Among 12 crystals that contain selenium, a crystal with a band gap of 3.605 eV, within 0.090 eV, is sought. Each candidate is calculated in turn with PBE0 using VASP. Structural relaxation preceded these calculations and was carried out with PBEsol. For every candidate, the mean atomic mass is known in advance, as listed here.

| candidate | structure | mean atomic mass (u) |
|---|---|---|
| Li2AlGaTeSe3 | P1 | 59.39 |
| AlInAg2Se4 | Aem2 | 84.18 |
| Cs6Y2ScAs3Se3 | P-62m | 98.79 |
| BaCuSeF | P4/nmm | 74.71 |
| ZrPbSeO2 | P4/mmm | 81.88 |
| Mg2Cd2SeS3 | P3m1 | 56.07 |
| Sc2CdSe4 | I-4 | 74.03 |
| GePb4Te4Se | R3m | 149.08 |
| ZnHgSiSe2S2 | P-4 | 73.73 |
| Ru2TeSe3 | P2_1 | 94.44 |
| Zn3Cd2Se2S3 | R3m | 67.51 |
| Cd3Se2S | I-4m2 | 87.87 |

The choice of candidates follows a trend seen in earlier results for crystals that contain selenium, where a higher mean atomic mass mostly goes with a smaller band gap.

The search starts with Zn3Cd2Se2S3, which gives 2.972 eV.

This is below the target, so the next candidate has a lower mean atomic mass: Mg2Cd2SeS3, with a mean atomic mass of 56.07 u. It gives 3.617 eV.

This crystal therefore meets the criterion, and the search stops after two runs.